Setting the mean nearest-neighbour distance of Cs2Sn2Br3Cl3 (P-4m2) with the strain along [100] under uniaxial stress: a worked example

Our task concerns Cs2Sn2Br3Cl3 (P-4m2). We look for the strain along [100] under uniaxial stress at which its mean nearest-neighbour distance is 3.058 Å, within 0.001 Å. The calculations use MACE-MPA-0+D3(BJ) and run in MACE. Keep in mind that only a few settings are available. They are 0, +1.2, +2.4 and +3.6 %.

We begin at +2.4 %. The first run gives 3.063 Å.

The current value is too high. Here the physics helps, since stretching a crystal usually moves its atoms apart. The next setting is therefore 0 %. It gives 3.052 Å.

Let us use a straight line through the last two results. It suggests about +1.3 %. The closest setting we can run is +1.2 %. The result there is 3.058 Å.

The result is close enough to the target of 3.058 Å. We can stop the search now.